I had 11 crystals that contain barium and wanted one with a density of states near the Fermi level of 0.413 states/eV per atom, give or take 0.020 states/eV per atom. Using AM05 in Quantum ESPRESSO, I calculated the density of states near the Fermi level for one candidate after another. The geometries were relaxed beforehand, using PBEsol.

The mean atomic mass is already known for all candidates, as listed here:

| candidate | structure | mean atomic mass (u) |
|---|---|---|
| Ba2Sb | I4/mmm | 132.1 |
| BaNi2As2 | I4/mmm | 80.9 |
| BaRu2As2 | I4/mmm | 97.9 |
| Ba2CoCu2Se2O2 | I4/mmm | 72.3 |
| BaZrNbPbO6 | F-43m | 62.5 |
| BaAg2As2 | I4/mmm | 100.6 |
| Ba2SrIrO6 | Fm-3m | 65.0 |
| BaSrZrNbO6 | F-43m | 50.5 |
| Ba2NiCu2Se2O2 | I4/mmm | 72.3 |
| BaMn2As2 | I4/mmm | 79.4 |
| Ba2MnCu2Se2O2 | I4/mmm | 71.8 |

Among crystals that contain barium, earlier results suggest that a higher mean atomic mass mostly goes with a higher density of states near the Fermi level. That gave me a way to choose.

First up is BaZrNbPbO6, with a density of states near the Fermi level of 0.311 states/eV per atom. Since the value is too low, I chose Ba2CoCu2Se2O2, with a mean atomic mass of 72.3 u, which is higher. The result is 0.421 states/eV per atom. So this is the crystal the search was meant to find.